At which strain along [001] under uniaxial stress does the band gap of SiGeO4 (P2_1/c) reach 3.844 eV, within 0.005 eV? Calculations with r2SCAN in GPAW answer this. Only the values 0, +0.75, +1.5 and +2.25 % can be sampled in the calculations.

The first run, at 0 %, gives 3.883 eV.

Run one used the outermost setting, and the value came out too high. The remaining settings are all on one side. The search moved to +0.75 %. This run gave 3.846 eV. The result is within the tolerance, so the search stops. In total we made two runs.